To identify which of 10 crystals of three elements has a maximum zone-centre phonon frequency without LO shift of 1278 cm⁻¹ within 30 cm⁻¹, we calculate the candidates one at a time with PET-MAD-S 1.6 in UPET.

The following table gives the mean nearest-neighbour distance of each candidate as obtained in earlier calculations.

| candidate | structure | mean nearest-neighbour distance (Å) |
|---|---|---|
| InCuTe2 | I-42d | 2.644 |
| Cu2PdH2 | I4/mmm | 1.784 |
| Tl6I3N | Fm-3m | 2.956 |
| KNbO3 | R3m | 2.059 |
| Nb3Mo5N8 | Cm | 2.173 |
| TiSeO4 | Cmmm | 1.976 |
| Hf5SiN8 | R-3m | 2.038 |
| ZrCdN2 | P3m1 | 2.185 |
| Ga4N3F3 | C2 | 1.937 |
| Nb3Al2W3 | Pmm2 | 2.601 |

The choice follows a trend from earlier results for crystals of three elements: those with a larger mean nearest-neighbour distance mostly show a lower maximum zone-centre phonon frequency without LO shift. A first calculation for Hf5SiN8 gives 838 cm⁻¹. The value falls short of the target, and we choose Cu2PdH2, whose mean nearest-neighbour distance is smaller at 1.784 Å. It gives 1269 cm⁻¹. The result identifies this crystal as the one sought.